### Screening films that contain lanthanum for a target ionisation energy

Among 11 films that contain lanthanum, one was sought whose ionisation energy came to 3.7 eV, to within 0.1 eV. The candidates were calculated one by one with r2SCAN, using VASP 6.6.1. The band gap of each candidate was known from earlier calculations and is listed in the following table.

| candidate | crystal structure | film | band gap (eV) |
|---|---|---|---|
| La2SO2(10-11) | P-3m1 | 9.3 Å | 3.279 |
| La2BiN(100) | P4/nmm | 4.8 Å | 0.940 |
| LaBC(100) | I4mm | 8.0 Å | 0.563 |
| LaClO(100) | P4/nmm | 12.4 Å | 4.601 |
| LaZnSbO(100) | P4/nmm | 6.3 Å | 0.350 |
| LaLuO3(001) | P2_1/m | 13.3 Å | 3.198 |
| NaLaTe2(10-10) | R-3m | 4.0 Å | 0.951 |
| La3SiI5(001) | P-1 | 9.1 Å | 0.686 |
| LaLuY2O6(010) | Cm | 5.5 Å | 2.838 |
| LaNbO4(001) | I4_1/a | 5.9 Å | 4.669 |
| LaCuO2(11-20) | R-3m | 7.7 Å | 2.351 |

Among films that contain lanthanum, a larger band gap had mostly gone with a higher ionisation energy in earlier results. The choice of candidates followed this trend. For LaClO(100), the first candidate, the ionisation energy was 5.9 eV. Since the result was too high, the search moved to LaCuO2(11-20), a crystal with a smaller band gap of 2.351 eV. Its value was 3.7 eV. The crystal examined last was accordingly the one being looked for.